Goal: among 8 crystals of space group P6_3mc, one with a maximum zone-centre phonon frequency without LO shift of 325.58 cm⁻¹, within 5.00 cm⁻¹. I run r2SCAN+rVV10 in the unnamed code on the candidates one after the other.

From earlier calculations I already have the volume per atom of each candidate:

\begin{tabular}{lr}
\hline
candidate & volume per atom (Å³) \\
\hline
ZnIn2S4 & 22.718 \\
MoTe2 & 26.076 \\
MoTeSe & 22.975 \\
GaInSe2 & 26.971 \\
ZnPbTe2 & 32.624 \\
GaInS2 & 23.898 \\
TiSiO4 & 20.390 \\
GaInTe2 & 33.062 \\
\hline
\end{tabular}

Earlier results for crystals of space group P6_3mc show that those with a larger volume per atom mostly have a lower maximum zone-centre phonon frequency without LO shift. I use this to choose the next candidate.

1. For TiSiO4, the first candidate, the result is 1154.39 cm⁻¹.
2. That is too high, so next is a crystal with a larger volume per atom: ZnPbTe2, at 32.624 Å³. It gives 188.73 cm⁻¹.
3. Too low. I moved to GaInSe2, whose volume per atom is smaller (26.971 Å³), and got 270.18 cm⁻¹.
4. The linear estimate from the last two results is a volume per atom of about 23.126 Å³. The closest remaining candidate is MoTeSe, at 22.975 Å³, which gives 324.70 cm⁻¹.

Good enough: this crystal meets the target, and it took four runs.